Screening crystals that contain zirconium for a chosen mean nearest-neighbour distance

Goal: among 10 crystals that contain zirconium, find one whose mean nearest-neighbour distance is 2.449 Å within 0.030 Å. Calculations use PBEsol in VASP 6.6.1, one crystal at a time.

The mean atomic mass of each candidate is already known:

\begin{tabular}{lrr}
\hline
candidate & structure & mean atomic mass (u) \\
\hline
KLaZrTiO6 & F-43m & 41 \\
BaZrNi2Sb2 & R3m & 98 \\
Zr2CuAgSi4 & P-4m2 & 58 \\
ZrSiGeN4 & Cm & 35 \\
ZrNbPb2O6 & I4mm & 69 \\
Zr2AlRh4Pb & R-3m & 104 \\
Zr3GeO8 & I-42m & 40 \\
Zr3GeO8 & Amm2 & 40 \\
Ba2ZrHf2TiPb2O12 & Fmmm & 69 \\
ZrSiGe2 & R3m & 66 \\
\hline
\end{tabular}

For crystals that contain zirconium, those with a higher mean atomic mass mostly have a larger mean nearest-neighbour distance. We use this to choose the next candidate.

First candidate: KLaZrTiO6, with 2.131 Å.

Since the result is too low, the next candidate has a higher mean atomic mass: ZrSiGe2, at 66 u, giving 2.457 Å.

That is the crystal we were after. The search ends.